Searching crystals of space group I-4m2 for a target minimum direct gap

We look for a minimum direct gap of 2.10 eV, within 0.09 eV, among 11 crystals of space group I-4m2. One crystal is calculated at a time. The method is r2SCAN, and the program is VASP.

The mean atomic mass is already known for each candidate. It is listed below.

```
candidate,mean atomic mass (u)
Mg3Be2Se4S,43.89
Mg3Hg2Te5,111.21
Zn2CdSeS2,64.38
Zn3SeS2,56.54
B7P2N5,14.83
Zn2BeSeS2,47.14
GaB2SbAs2,60.49
Cd5Se2S3,81.62
Zn5TeS4,58.27
HfTiO4,48.39
Al2BN3,17.80
```

For crystals of space group I-4m2, earlier data link mean atomic mass and minimum direct gap in opposite directions. A higher mean atomic mass mostly comes with a smaller minimum direct gap. The search follows this link. The first candidate is GaB2SbAs2. Its minimum direct gap comes out as 0.38 eV. The value is too low. The next crystal, Al2BN3, has a lower mean atomic mass of 17.80 u. The result is 3.84 eV. A straight line through the last two results puts the target at a mean atomic mass of about 39.27 u. Of the crystals left, Mg3Be2Se4S comes nearest, with 43.89 u. It gives 3.40 eV. The last result is too high. A higher mean atomic mass should help, so Zn5TeS4 (58.27 u) is calculated. It gives 1.71 eV. From a straight line through the last two results, the mean atomic mass should be about 54.95 u. Zn3SeS2, with 56.54 u, is the nearest one left. It gives 2.33 eV. The search ends here without a match. Based on the results so far and the rule that guided the search, the wanted crystal should have a mean atomic mass between 56.54 u and 58.27 u. None of the untried candidates falls in that range. The closest result was that of Zn3SeS2, at 2.33 eV.